Searching crystals of space group Imm2 that contain nitrogen for a chosen shear modulus

This search runs through 13 crystals of space group Imm2 that contain nitrogen, one PET-OMat-S calculation in UPET 0.3.1 at a time, until a shear modulus of 115.34 GPa, within 5.00 GPa, turns up.

The following table collects the formation energy of each candidate, as known from earlier calculations.

| candidate | formation energy (eV/atom) |
|---|---|
| AlGa2N3 | −0.825 |
| ZrHf2Ti2N5 | −1.776 |
| Ga3SbPN | −0.054 |
| V4Mn4N | −0.286 |
| ScGaInN3 | −0.666 |
| ZrHfNbN3 | −1.550 |
| HfVN2 | −1.280 |
| W7MoN8 | −0.299 |
| AlGa2P2N | −0.446 |
| HfTi4C2N3 | −1.453 |
| AlGa2As2N | −0.304 |
| TiTa5C3N3 | −0.763 |
| ZrNb2CN2 | −1.085 |

In earlier results for crystals of space group Imm2 that contain nitrogen, candidates whose formation energy is higher mostly have a shear modulus that is lower. This guides which one the search tries.

The first candidate is ZrHf2Ti2N5, and its shear modulus comes out at 140.60 GPa. To bring the value down, we try ZrHfNbN3, with a formation energy of −1.550 eV/atom, which is higher. It returns 120.51 GPa. A straight line through the last two results puts the target at a formation energy of about −1.492 eV/atom. Of the remaining candidates, HfTi4C2N3 comes nearest with −1.453 eV/atom, and it gives 174.03 GPa. The result for HfTi4C2N3 moves away from the target, against the rule of thumb, so the formation energy is not all that counts. The search continues. Since the value lies above the target, we choose AlGa2N3 for its higher formation energy, −0.825 eV/atom. Its result is 112.92 GPa. This crystal fits the target, and the search finishes after four runs.